## Minimum direct gap across crystals of four elements: finding a suitable candidate

Among 10 crystals of four elements, we want the one whose minimum direct gap lies within 0.100 eV of 1.363 eV. We calculate the minimum direct gap for one candidate at a time with r2SCAN, using the unnamed plane-wave code. Previous calculations provide the formation energy for every candidate:

| candidate | formation energy (eV/atom) |
|---|---|
| AlB2Sb2As (P3m1) | 0.073 |
| K4ZrCO6 (Imm2) | -2.167 |
| KScTi2O6 (Fm-3m) | -2.940 |
| AlB2SbP2 (P3m1) | -0.069 |
| MgH2SO5 (C2/c) | -1.802 |
| Zn2CdHgS4 (R3m) | -0.725 |
| Ga5AsP3N (Imm2) | -0.387 |
| ZrHfGe2O8 (Pmmm) | -2.633 |
| Zn3CdSeS3 (P3m1) | -0.892 |
| CsRb4Ca2As3 (I4/mmm) | -0.727 |

Among crystals of four elements, a higher formation energy has mostly gone with a smaller minimum direct gap in earlier results, and this guides which candidate to try next.

First up is CsRb4Ca2As3, with a calculated minimum direct gap of 0.337 eV. Since the value is too low, the next choice is MgH2SO5, whose formation energy of -1.802 eV/atom is lower. It yields 6.448 eV. According to a straight line through the two most recent results, the target corresponds to a formation energy of about -0.907 eV/atom. The candidate closest to this value is Zn3CdSeS3, with -0.892 eV/atom, and it produces 1.883 eV. Result of the search: no match. The values computed so far, read against the search rule, place the required formation energy between -0.892 eV/atom and -0.727 eV/atom. None of the candidates we have not yet tried lies in that range. The value for Zn3CdSeS3, 1.883 eV, was the closest.